Choosing the thickness of a film with (010) faces to tune the mean nearest-neighbour distance of Zr2HfTiN2 (Amm2)

At which thickness of a film with (010) faces does the mean nearest-neighbour distance of Zr2HfTiN2 (Amm2) reach 2.171 Å, within 0.001 Å? Calculations with MACE-MPA-0 in MACE answer this. No setting other than 3.8, 7.6, 11.4 and 15.2 Å can be run.

The first run, at 3.8 Å, gives 2.143 Å. With the first run at an extreme setting and its value too low, the search can only continue to one side. 11.4 Å gives 2.163 Å. The last step went the right way but not far enough, so the next run is at 15.2 Å. It gives 2.171 Å. That is within tolerance, so no further run is needed. The search took three runs.